### Searching crystals of space group P2_1/m for a target band gap

The question here is which of 10 crystals of space group P2_1/m has a band gap of 3.03 eV, within 0.10 eV. The band gap is calculated with LDA in Quantum ESPRESSO 7.5, one candidate at a time. All crystal structures were first relaxed with PBE+D3(BJ), and the calculations were then done on those structures. The mean atomic mass of each candidate is already known and is listed below.

| candidate | mean atomic mass (u) |
|---|---|
| Sn2SeS3 | 68.76 |
| SbAsO4 | 43.45 |
| SnSeS | 76.58 |
| WMoTe4 | 131.70 |
| Al4O3 | 22.28 |
| W2Se3S | 106.11 |
| TiMoTe4 | 109.04 |
| NbWTe4 | 131.19 |
| LiHO | 7.98 |
| RbHO | 34.16 |

In earlier results for crystals of space group P2_1/m, the band gap was mostly smaller when the mean atomic mass was higher. The next candidate is chosen with this in mind.

1. The search begins with WMoTe4, and the result is 0.00 eV.
2. The value lies below the target. The next candidate, SbAsO4, has a lower mean atomic mass of 43.45 u and yields 3.05 eV.

This crystal is the one the search was for. It took two runs to find it.